At what share of Ti replaced by Cr does the lattice parameter c of Ti8CN3 (C222) come to 5.54 Å, within 0.02 Å? Calculations with PBEsol in Quantum ESPRESSO 7.5 provide the answer. I could run the calculations only at the following settings: 0, 12.5, 75 and 100 %.

My first calculation was made at 75 % and gave 5.57 Å. The result lay above the target, and with only one run the direction was unclear. A run at 100 % gave 5.49 Å. This search found no suitable setting. For the neighbouring settings 75 % and 100 %, the results lie on either side of 5.54 Å, each outside the tolerance. I take 75 %, at 5.57 Å, as the closest, and linear interpolation suggests about 84 %.